## MgAg2SnSe4 (I-42m) and biaxial strain in the (110) plane: a step-by-step search for a wanted strain normal to the plane

This search asks which biaxial strain in the (110) plane gives MgAg2SnSe4 (I-42m) a strain normal to the plane of -1.53 %, with a tolerance of 0.20 %. The answer comes from a series of calculations with PET-OMAD-S in UPET. Only -1.5, -0.75, +0.75 and +1.5 % are available as settings for the runs, and any answer must be chosen from among them.

The first run is made at -1.5 % and gives a value of 1.65 %. With a value that is too high, we can use what physics tells us to pick the next setting. In this case a crystal that is stretched in a plane usually gets thinner across it, which points toward -0.75 %, and that setting gives 0.84 %. A straight line through the last two runs reaches the target at about +1.44 %. The nearest setting available is +1.5 %, and it gives -1.54 %. That result is close enough to the target, -1.53 %, and the search ends after three runs.